The question here is at which biaxial strain in the (001) plane the in-plane stress of Ga2PN (P4/mmm) comes within 0.7 GPa of 5.4 GPa. I answered it with PBEsol calculations in the unnamed code. Only the settings -2.4, -1.2, +1.2 and +2.4 % are open to calculation here.

At −2.4 %, the first run gives −7.9 GPa.

The current value is too low. From physics, more stretching needs more tensile stress. The next setting is therefore +1.2 %, and there the value is 3.1 GPa.

A straight line through the two latest runs points to about +2.0 %. The nearest available setting is +2.4 %, where I obtained 5.6 GPa.

I accepted this value, since it lies within the tolerance, and made no further runs.

The following table repeats each run described above, in the sequence in which it was made.

```json
[
  {"strain (%)": -2.4, "in-plane stress (GPa)": -7.9},
  {"strain (%)": 1.2, "in-plane stress (GPa)": 3.1},
  {"strain (%)": 2.4, "in-plane stress (GPa)": 5.6}
]
```